**Identifying a crystal with a specified formation energy among crystals of three elements**

Among 15 crystals of three elements, we searched for one with a formation energy of -1.501 eV/atom to within 0.070 eV/atom. Each candidate was calculated in turn with PBEsol as implemented in the unnamed plane-wave code. The candidates and their known mean atomic mass are listed below.

| candidate | mean atomic mass (u) |
|---|---|
| Ni3Au3Sn2 (R-3m) | 125.6 |
| TaNiSi (half-Heusler) | 89.2 |
| Ga2Cu3Ag (P3m1) | 73.0 |
| VMoSi4 (Cmmm) | 43.2 |
| LiPd2Sn (Heusler) | 84.6 |
| In2NiAg (Heusler) | 99.1 |
| TiSn3O8 (P3m1) | 44.3 |
| Ti2CdSi (Pmmm) | 59.1 |
| ScAl5N6 (P3m1) | 22.0 |
| V2CrRh5 (Cm) | 83.6 |
| La3MgO (Pm-3m) | 91.4 |
| Ca4Cl5F3 (Pm) | 32.9 |
| Ti4CN3 (Pmmm) | 30.7 |
| AlGa3P4 (P-43m) | 45.0 |
| CoPd2Rh (C2/m) | 93.7 |

In earlier results for crystals of three elements, crystals whose mean atomic mass is higher mostly have a higher formation energy. We rely on this trend when selecting candidates.

Ni3Au3Sn2 was calculated first and gave a formation energy of -0.068 eV/atom.

Since the value was above the target, we chose a crystal with a lower mean atomic mass. The choice was Ga2Cu3Ag, at 73.0 u, which gave 0.021 eV/atom.

The value for Ga2Cu3Ag moved away from the target, which the rule of thumb did not predict. Other factors besides the mean atomic mass are involved. With the result above the target, we turned to ScAl5N6, whose mean atomic mass of 22.0 u is lower. It yielded -1.469 eV/atom.

It is therefore the crystal that was looked for. The search required three runs.